# Locating the biaxial strain in the (100) plane at which SiO2 (rutile) reached the desired strain normal to the plane

For SiO2 (rutile), the aim was to find the biaxial strain in the (100) plane at which the strain normal to the plane came to -0.54 %, to within 0.10 %. This was done by calculations with non-SCC DFTB, using DFTB+ 25.1. No settings other than -1, -0.5, +0.5 and +1 % could be used for the runs.

The first run, at -0.5 %, gave 0.53 %.

Because a crystal that is stretched in a plane usually gets thinner across it, and the value up to this point was too high, +1 % was taken as the next setting. It yielded -1.06 %.

By a linear estimate through the last two points, the target lay at about +0.51 %. At +0.5 %, the nearest setting that could be used, the result was -0.53 %.

This result met the target of -0.54 % within the tolerance, which ended the search after three runs.